We look for a crystal among 15 crystals that contain tantalum whose formation energy is -0.62 eV/atom, to within 0.10 eV/atom. Each candidate is calculated in turn, using LDA in Quantum ESPRESSO.

Earlier calculations give the volume per atom for every candidate. The following table lists them.

| candidate | volume per atom (Å³) |
|---|---|
| Ta3AlRu2 (P4/mmm) | 15.6 |
| ZrTaSi2 (R-3m) | 17.4 |
| Ta2GeSnC2 (P3m1) | 16.4 |
| BaNaZrTaO6 (F-43m) | 13.1 |
| TaNb (Cmmm) | 17.2 |
| TaWN2 (P-6m2) | 10.2 |
| Ta2NbCN2 (Amm2) | 11.2 |
| TaMo2 (P-3m1) | 15.6 |
| TaWN (R-3m) | 12.3 |
| ZrTaN2 (P-6m2) | 10.8 |
| TiTaCrC (P-3m1) | 12.4 |
| TaNbMo2O8 (Cmm2) | 11.1 |
| Ca2TaBiO6 (P4/mmm) | 14.3 |
| TaMoN2 (P-3m1) | 10.0 |
| TiTaC2 (R-3m) | 10.2 |

Among crystals that contain tantalum, a larger volume per atom mostly goes with a higher formation energy. The search uses this rule to choose the next candidate.

The first candidate is TaWN2. Its formation energy comes out as -1.02 eV/atom.

This is too low. A crystal with a larger volume per atom is next: Ta2NbCN2, with 11.2 Å³. It gives -1.16 eV/atom.

For Ta2NbCN2, the result went the wrong way. The volume per atom alone does not determine the outcome. Since the result is too low, the next candidate has a larger volume per atom. TiTaCrC (12.4 Å³) gives -0.16 eV/atom.

The target is estimated at a volume per atom of about 11.8 Å³ by a straight line through the last two points, and TaWN, with 12.3 Å³, is the closest remaining choice. It gives -0.69 eV/atom.

This matches the target of -0.62 eV/atom within the tolerance. It is the crystal that was sought.